Suppose we need the density of states near the Fermi level of Tc (hcp) to be 1.074 states/eV per atom, to within 0.010 states/eV per atom. At which thickness of a film with (10-10) faces does that happen? Calculations with PBE in FLEUR can tell us. One detail to keep in mind is that the crystal structures were relaxed with PBEsol before these calculations were made. You cannot pick any value you like here. Runs are possible at 4.7, 7.1, 9.4 and 11.8 Å, and at no other settings.

The first calculation, at 7.1 Å, gives 1.111 states/eV per atom. That is too high. With only one run, we do not yet know which way to go, so a second run is made at 4.7 Å. It gives 1.173 states/eV per atom. That moved away from the target. We therefore switch to the other side and try 11.8 Å, which gives 0.969 states/eV per atom. Between 7.1 Å and 11.8 Å the result crosses the target. A run at 9.4 Å, inside that range, gives 1.079 states/eV per atom. We are now within the tolerance, which ends the search after four runs.